# Screening crystals with the zinc-blende structure for a crystal with a given band gap

To find a crystal among 13 crystals with the zinc-blende structure whose band gap is 2.02 eV, within 0.08 eV, we run PW91 calculations in FLEUR for one candidate at a time. Before these calculations, all structures were relaxed with PBE.

For each candidate, the mean atomic mass is known in advance, as listed here.

```
candidate  mean atomic mass (u)
GaSb                      95.74
AlAs                      50.95
InAs                      94.87
ZnS                       48.72
InP                       72.90
MgSe                      51.64
GaP                       50.35
GeSn                      95.67
CdSb                     117.09
ZnTe                      96.49
InSb                     118.29
AlSb                      74.37
ZnSe                      72.18
```

For crystals with the zinc-blende structure, a higher mean atomic mass mostly goes with a smaller band gap, as earlier results show. We use this to choose among the candidates.

A first calculation for ZnSe yields a band gap of 1.11 eV.

The value lies below the target, so the next candidate should have a lower mean atomic mass. We choose GaP (50.35 u) and obtain 1.54 eV.

The result is too low. Following the rule of thumb, we pick ZnS, which has a lower mean atomic mass of 48.72 u, and obtain 1.98 eV.

It matches the target of 2.02 eV, and the search stops with this crystal.